At which biaxial strain in the (001) plane does the minimum direct gap of CsRbCl2 (P4/mmm) come to 5.082 eV, within 0.010 eV? We answer this with RPBE calculations in PySCF. The structures come from a prior relaxation with PBE. Runs are available at -1, 0, +1 and +2 % and at no other setting.

The search begins at 0 %, which gives 5.191 eV. The result is too high. One point does not fix the direction, so we test +2 %, which yields 4.972 eV.

A straight line through the two latest points meets the target near +1.0 %. At +1 %, the closest available setting, we obtain 5.082 eV. That meets the target of 5.082 eV: +1 % gives 5.082 eV, and the search ends after three runs.